Screening of crystals that contain molybdenum for a target minimum direct gap

The minimum direct gap of 14 crystals that contain molybdenum is computed candidate by candidate at the rSCAN level in VASP until a value of 1.152 eV within 0.030 eV is obtained. Structural relaxation was performed separately, using PBE+D3(BJ), before the properties were computed.

The table below lists the previously known mean atomic mass of each candidate.

| candidate | mean atomic mass (u) |
|---|---|
| W2Mo2Se5S3 (P3m1) | 88 |
| W3MoSe12 (P4) | 100 |
| WMoTeSe3 (P3m1) | 107 |
| WMoSe4 (P-3m1) | 99 |
| Mo2TeS3 (P3m1) | 69 |
| W3MoSe2S6 (P3m1) | 83 |
| WMo3S8 (Imm2) | 61 |
| Mo2TeSe3 (P3m1) | 93 |
| W3MoTe4Se4 (Cm) | 123 |
| WMoTe2Se2 (Imm2) | 115 |
| WMoS4 (P-6m2) | 68 |
| MoSeS (P-3m1) | 69 |
| MoS2 (P6_3/mmc) | 53 |
| Mo2Se3S (P3m1) | 77 |

Earlier results for crystals that contain molybdenum show that a higher mean atomic mass mostly goes with a smaller minimum direct gap, and this trend is used to guide the choice of candidates.

The search begins with W3MoSe2S6, for which a minimum direct gap of 1.214 eV is calculated. The result lies above the target, and the next candidate is therefore W2Mo2Se5S3, whose mean atomic mass is higher at 88 u. A value of 1.179 eV is obtained. This result is within the tolerance, so this crystal was identified as the one sought.